The task was to find the thickness of a film with (10-10) faces that brought the mean nearest-neighbour distance of AlSb (wurtzite) to 2.6302 Å, within 0.0008 Å. Each run was a PBEsol calculation done in VASP. We could only run calculations at 3.8, 7.5, 11.3 and 15 Å, so we limited the search to these settings.

We started at 7.5 Å and got 2.6318 Å. We were above the target and did not yet know the direction, so we tested 15 Å. The result was 2.6476 Å. The last step went the wrong way, so we moved to the other side, to 3.8 Å. It gave 2.6297 Å. The value lay within the tolerance, and the search was complete after three runs.